We want to find the pressure at which Ti7C3N4 (I4mm) has a mean nearest-neighbour distance of 2.111 Å, within 0.001 Å. The runs are done with PET-MAD-S 1.6, using UPET. We should keep in mind that runs can only be made at the following settings: 0, 1.5, 3 and 4.5 GPa.

Starting at 0 GPa, we find 2.118 Å.
The value so far is too high. Since pressure usually brings the atoms closer together, the next setting should lie on the side this indicates, and so we take 1.5 GPa, which gives 2.115 Å.
A straight line through the last two runs reaches the target at about 3.5 GPa. The nearest available setting is 3 GPa, and it gives 2.111 Å.
With this the target of 2.111 Å is reached within the tolerance, and the search ends after three runs.